Our task is to find, among 13 crystals of space group I4/mcm, a crystal whose volume per atom is 9.66 Å³, within 0.50 Å³. We use PBE in VASP and calculate one candidate after another. The table below lists the mean atomic mass of each candidate, which we already know.

```
candidate  mean atomic mass (u)
LiNiSn4                      90
Mn5B2P                       41
V4OsSb2                      91
Ba3TiO5                      60
BaPdF4                       53
Sc4MnSi3                     40
MgV4Ru                       55
MnPdGe4                      75
LaNi4Sn2                     87
Dy5Ni2Sb                    131
Mn5SiB2                      41
Fe5GeB2                      47
ZnIn2                        98
```

Earlier results for crystals of space group I4/mcm show that those with a higher mean atomic mass mostly have a larger volume per atom. We use this to guide our choice. The first candidate is Fe5GeB2, which gives 10.18 Å³. We are above the target, which points to a lower mean atomic mass. The next candidate is Mn5B2P, with a mean atomic mass of 41 u, and it gives 9.73 Å³. This is the one we were after, with the target of 9.66 Å³ met, and the search ends after two runs.